For AlBP2 (P3m1), we search for the strain along [1-100] under uniaxial stress at which the density equals 2.63 g/cm³ within 0.01 g/cm³. All runs use PBEsol in Quantum ESPRESSO. Runs are possible at -3, -1.5, 0, +1.5 and +3 %, and at no other setting.

The first run, at +3 %, gives 2.58 g/cm³. We know that stretching a crystal usually lowers its density. With the current value too low, this points to +1.5 %, which yields 2.60 g/cm³. The direction is right, the step too small. At 0 %, further on, we obtain 2.63 g/cm³. We accept this result, since it falls within the tolerance around the target 2.63 g/cm³. The search ends after three runs.